To identify a crystal with a volume per atom of 17.2 Å³ (tolerance 0.8 Å³) among 17 crystals that contain cadmium, PBE calculations were run in VASP for one candidate at a time.

The search was guided by the known mean atomic mass of each candidate, given in the table below.

| candidate | structure | mean atomic mass (u) |
|---|---|---|
| CdI4 | Pm-3m | 124.00 |
| Mg3CdS4 | P4/mmm | 39.20 |
| CdSnO2 | P-6m2 | 65.78 |
| Zn3CdS4 | P-43m | 54.60 |
| Cd4Se | P4/nmm | 105.72 |
| CdSb2C | P-4m2 | 91.99 |
| Zn2CdO3 | P3m1 | 48.53 |
| CdCu | zinc blende | 87.98 |
| CdP2C | P-4m2 | 46.59 |
| Cd3Se2S | P3m1 | 87.87 |
| Cd3HgTe4 | P-43m | 131.03 |
| CdAg2 | cubic Laves | 109.38 |
| MgCdSe | Cmmm | 71.90 |
| Cd8H | Fm-3m | 100.03 |
| Cd2Te | I4/mmm | 117.47 |
| Be2Cd2O | I4/mmm | 51.77 |
| MgCd2SO2 | P4mm | 52.20 |

For crystals that contain cadmium, previous results indicated that a higher mean atomic mass was mostly accompanied by a larger volume per atom. This trend was used to choose the next candidate.

1. A first calculation for Cd3Se2S yielded a volume per atom of 28.6 Å³.
2. Since the value exceeded the target, the next candidate had a lower mean atomic mass. This was CdP2C (46.59 u), which gave 16.5 Å³.

This crystal met the requirement, and the search ended after two runs.